There are 9 crystals with the rock-salt structure to choose from, and the target is an effective hole mass of 0.841 mₑ, within 0.040 mₑ. Each candidate gets its own WC calculation in FLEUR. These values rest on structures that had already been relaxed with a different method, PBEsol.

Earlier calculations already give the band gap of each candidate, as the table shows.

```
candidate  band gap (eV)
BaS                2.042
MgO                4.629
NaCl               5.049
SrTe               1.578
NaBr               4.082
MgSe               1.811
LiCl               6.356
LiH                2.823
KCl                5.218
```

Among crystals with the rock-salt structure, a larger band gap has mostly gone together with a larger effective hole mass in earlier results, and that pattern guides the search.

A calculation for KCl opens the search and yields 1.579 mₑ.

Since the value is above the target, BaS follows, its band gap of 2.042 eV being smaller. It returns 0.550 mₑ.

A straight line through the last two results puts the target at a band gap of about 2.940 eV. Of the candidates left, LiH comes nearest (2.823 eV), and it gives 0.401 mₑ.

With LiH, the value drifts away from the target despite the rule of thumb. So band gap is only part of the picture, and the search carries on. Since the value is below the target, MgO follows, its band gap of 4.629 eV being larger. It returns 0.848 mₑ.

This is the crystal the search was looking for, found after four runs.